## Dependence of the Debye temperature of InN (zinc blende) on share of In replaced by Ga

Calculations with PBE in the unnamed plane-wave code serve to find the share of In replaced by Ga that brings the Debye temperature of InN (zinc blende) to 404.9 K, to within 10.0 K. Calculations are available only at 0, 25, 50, 75 and 100 %, so the answer must be chosen from these settings.

The first run, at 100 %, gives 605.1 K. The value from the first run, made at a limiting setting, exceeds the target. The search therefore continues on the only side left, where 75 % gives 525.0 K. As the previous step helped but did not suffice, the setting is moved on to 50 %. The result is 463.3 K. From a linear estimate based on the last two runs, the target should lie near 26 %. The run at 25 %, the nearest available setting, gives 410.7 K. With this result inside the tolerance, the search stops.